The task is to find the biaxial strain in the (100) plane at which Si5Ge3 (Cm) has a volume per atom of 21.414 Å³, to within 0.070 Å³. Calculations with r2SCAN, performed in VASP 6.6.1, provide the answer. Each run must use one of the following settings: -1.5, 0, +1.5 and +3 %.

We begin at 0 % and obtain 21.932 Å³.
It is known that stretching a crystal usually gives it more volume. With the present value too high, the search therefore continues with −1.5 %, and the result is 21.452 Å³.
With this value the target of 21.414 Å³ is met within the tolerance, and the search is finished.